**Screening crystals that contain niobium by formation energy**

To find which of 9 crystals that contain niobium reaches a formation energy of −1.59 eV/atom (within 0.04 eV/atom), I calculated candidates one after the other using r2SCAN in GPAW 26.7.0.

Each candidate's mean atomic mass was known in advance:

```
candidate	mean atomic mass (u)
NbN (I4_1md)	53.5
Hf2Ti3NbC6 (C2/m)	55.5
ZrNbAu2 (Amm2)	144.5
NbFeSb (half-Heusler)	90.2
Nb3Mo3C4 (P4mm)	61.5
ZrNbV2Si4 (Pmm2)	49.8
Ta3NbN4 (P3m1)	86.5
NbWGe4 (C2/m)	94.5
Ti7NbS8 (P-6m2)	42.8
```

For crystals that contain niobium, previous results suggest that the mean atomic mass and the formation energy mostly rise together. Candidates with a higher mean atomic mass should therefore have a higher formation energy, and I chose on that basis.

I started with ZrNbAu2, which gave −0.24 eV/atom.

The value was above the target. Going to a lower mean atomic mass meant Nb3Mo3C4, at 61.5 u, which gave −0.36 eV/atom.

Since the result was too high, I moved to a crystal with a lower mean atomic mass, Ti7NbS8 (42.8 u), and got −1.61 eV/atom.

This one fits, and the search ended after three runs.